## Finding the strain along [0001] under uniaxial stress that gives ZnS (wurtzite) a wanted minimum direct gap

Using MS2 in GPAW 26.7.0, the minimum direct gap of ZnS (wurtzite) is calculated at several values of the strain along [0001] under uniaxial stress until it comes to 2.510 eV, within 0.005 eV. Only the following settings can be run: -0.5, 0, +0.5 and +1 %.

Starting at 0 %, the value comes out as 2.573 eV.

The value is above the target. With a single point the direction is not yet known, so we try −0.5 % next and get 2.601 eV.

A linear estimate through the two latest runs points to about +1.13 %. Taking the nearest setting, +1 %, we obtain 2.510 eV.

With this, the target 2.510 eV is met within the tolerance. The search is complete.